## Tuning the density of BN (zinc blende) through the share of N replaced by P

The density of BN (zinc blende) should come to 3.18 g/cm³, within 0.03 g/cm³. The question is which share of N replaced by P achieves this, and SCAN calculations in VASP 6.6.1 settle it. The calculations could be run only at 0, 25, 50, 75 and 100 %.

The search begins at 100 %, which gives 3.00 g/cm³. Starting at one end of the range gave a value below the target. The search can now only go in one direction. It continues with 75 %. The result there is 3.09 g/cm³. A linear estimate from the last two runs puts the target near 50 %. We run at 50 %, the nearest setting. The result is 3.19 g/cm³. That is within the tolerance, so the search ends here.

For reference, the following table collects each run from the text in its original order.

| share replaced (%) | density (g/cm³) |
|---|---|
| 100 | 3.00 |
| 75 | 3.09 |
| 50 | 3.19 |